# InCuPt2 (P4/mmm): finding the strain along [100] under uniaxial stress that gives the wanted uniaxial stress

This entry records a search over strain along [100] under uniaxial stress for InCuPt2 (P4/mmm). The target is a uniaxial stress of -2.40 GPa, within 0.20 GPa, and each run is a PBE calculation in VASP 6.6.1. The available runs cover -2, -1, +1 and +2 % and nothing in between.

Starting at +1 %, I obtain 1.16 GPa. With the value too high, I used what is known from physics: more stretching needs more tensile stress. That pointed me to -1 %, and the run gave -1.12 GPa. By a linear estimate from the last two runs, the target lies near -2.1 %. I run the closest available setting, -2 %, and get -2.33 GPa. That is close enough, so no further runs were needed.